## Biaxial strain in the (010) plane as a control on the in-plane stress of V2WMoTe8 (Pmm2)

This section traces a search for the biaxial strain in the (010) plane at which the in-plane stress of V2WMoTe8 (Pmm2) equals 0.9 GPa, within 0.2 GPa, based on rev-vdW-DF2 calculations performed in VASP. It should be kept in mind that the calculations were restricted to -1.5, -0.75, +0.75 and +1.5 %.

The search opens with a run at −1.5 %, which gives −2.1 GPa. The current value is too low, and the physics offers a clear guide here: more stretching needs more tensile stress. Following this, the search turns to −0.75 %, where the value is −1.1 GPa. A linear estimate from the last two results places the target near +0.75 %. We therefore run at +0.75 %, the closest available setting, and obtain 1.0 GPa. With the result now inside the tolerance, the search ends. It required three runs in all.